Picking one of the single layers by its ionisation energy

We search 14 single layers for one with an ionisation energy of 5.43 eV, give or take 0.10 eV, running LDA in Quantum ESPRESSO 7.5 for one candidate at a time. We take structures that were relaxed beforehand with rev-vdW-DF2, not with the method of these calculations.

The table lists the band gap of every candidate, taken from earlier calculations.

```json
[
  {"candidate": "WS2", "band gap (eV)": 1.9},
  {"candidate": "MoO3", "band gap (eV)": 1.6},
  {"candidate": "PbO", "band gap (eV)": 2.6},
  {"candidate": "BN", "band gap (eV)": 4.6},
  {"candidate": "WSe2", "band gap (eV)": 1.6},
  {"candidate": "La2GeI2", "band gap (eV)": 0.3},
  {"candidate": "MnCl2", "band gap (eV)": 1.3},
  {"candidate": "TlF", "band gap (eV)": 3.5},
  {"candidate": "SnO", "band gap (eV)": 2.9},
  {"candidate": "SnBiSbTe4", "band gap (eV)": 0.7},
  {"candidate": "PdSeO3", "band gap (eV)": 1.0},
  {"candidate": "GeSnTe2", "band gap (eV)": 0.7},
  {"candidate": "ZnCl2", "band gap (eV)": 4.3},
  {"candidate": "Ge2TeSe", "band gap (eV)": 0.6}
]
```

The choice follows a trend from earlier results: in single layers, the band gap and ionisation energy mostly rise together, so a larger band gap points to a higher ionisation energy.

ZnCl2 goes first, with an ionisation energy of 7.99 eV.

Since the value is too high, we try MnCl2, which has a smaller band gap (1.3 eV). Result: 6.38 eV.

That is too high, so we move to a crystal with a smaller band gap: La2GeI2, at 0.3 eV. It gives 5.07 eV.

We fit a straight line to the last two results and find a band gap of about 0.6 eV. Among the rest, Ge2TeSe (0.6 eV) is nearest. It gives 4.55 eV.

Against expectation, Ge2TeSe takes us further from the target. Clearly the band gap is not the only factor. We carry on. Since the value is too low, we try PdSeO3, which has a larger band gap (1.0 eV). Result: 5.47 eV.

This crystal fits 5.43 eV, so the search closes after five runs.